The target is a volume per atom of 20.31 Å³ for GaAlP2 (P-4m2), with a tolerance of 0.04 Å³. The biaxial strain in the (110) plane is varied, and each setting is calculated with PBEsol in VASP. Only the values -1.2, 0, +1.2 and +2.4 % can be sampled in the calculations.

The first run, at +1.2 %, gives 20.53 Å³. The value is too high at this point. We moved to -1.2 %, since stretching a crystal usually gives it more volume. The new value is 20.03 Å³. From a straight line through the last two points, the target lies at about +0.1 %. The run at 0 % gives 20.29 Å³. This result lies close enough to the target of 20.31 Å³. The search stops after three runs.